Which of 10 crystals of space group Pnma has a volume per atom of 11.68 Å³, within 0.50 Å³? Calculations with PBE in VASP are run for one candidate at a time.

For each candidate the mean atomic mass is known in advance, as listed below.

| candidate | mean atomic mass (u) |
|---|---|
| TaCoC2 | 66 |
| Li3PO4 | 14 |
| ZrAu4 | 176 |
| LaVRhSn4 | 110 |
| NbFeP | 60 |
| FeCoPd4 | 90 |
| VFeP | 46 |
| Y3NiSi2 | 64 |
| TaFeP | 89 |
| Bi2Se3 | 131 |

For crystals of space group Pnma, those with a higher mean atomic mass have mostly shown a larger volume per atom in earlier results. The choice of the next candidate follows this pattern.

1. The search starts with LaVRhSn4, which gives 23.03 Å³.
2. Too high a value calls for a lower mean atomic mass. The candidate VFeP, with 46 u, is calculated next and gives 11.44 Å³.

At 11.44 Å³, the value for VFeP is close enough to 11.68 Å³. The search is complete after two runs.